# Which biaxial strain in the (001) plane gives Ta3WC4 (C2/m) the density of states near the Fermi level we want

Here's the question. At what biaxial strain in the (001) plane does the density of states near the Fermi level of Ta3WC4 (C2/m) reach 0.36 states/eV per atom, within 0.01 states/eV per atom? We answer it with PBE calculations in GPAW. We can't pick any setting we like. We can run at -3, -1.5, 0, +1.5 and +3 %, and only there.

The first run is at 0 %, and it gives 0.33 states/eV per atom. The value is too low. To see which way it moves, we need a second run. At +1.5 % it's 0.36 states/eV per atom. That is inside the tolerance. We end the search after two runs.